One candidate at a time, the maximum zone-centre phonon frequency without LO shift of 11 crystals of space group Immm is calculated with PBEsol in the unnamed plane-wave code until one lies within 20 cm⁻¹ of 702 cm⁻¹.

Each candidate's mean nearest-neighbour distance, known from earlier calculations, appears in the following table.

| candidate | mean nearest-neighbour distance (Å) |
|---|---|
| VMo3 | 2.6701 |
| Sc4GaN5 | 2.1940 |
| Sc4InN5 | 2.2192 |
| In3Ni | 2.6878 |
| ZrHf2MoPb2 | 2.9335 |
| Mg2SnS3 | 2.6138 |
| VCo2 | 2.4652 |
| SrY2CoO5 | 2.1681 |
| NbCu2 | 2.6007 |
| Y2TaN3O | 2.0544 |
| Ti3CN2 | 2.1103 |

Guiding the choice is a trend seen in earlier results for crystals of space group Immm, where a larger mean nearest-neighbour distance mostly goes with a lower maximum zone-centre phonon frequency without LO shift. For NbCu2, the first candidate, the maximum zone-centre phonon frequency without LO shift comes out as 232 cm⁻¹. Too low. Next comes Y2TaN3O, whose mean nearest-neighbour distance is smaller, at 2.0544 Å, and its result is 777 cm⁻¹. According to a straight line through the last two points, a mean nearest-neighbour distance of about 2.1296 Å should meet the target. The closest remaining choice, Ti3CN2 at 2.1103 Å, gives 662 cm⁻¹. After three runs, the screen ends without a match. Going by the results so far and the rule that guided the search, the wanted crystal should have a mean nearest-neighbour distance between 2.0544 Å and 2.1103 Å, yet none of the untried candidates falls in that range. The closest result was that of Ti3CN2, with 662 cm⁻¹.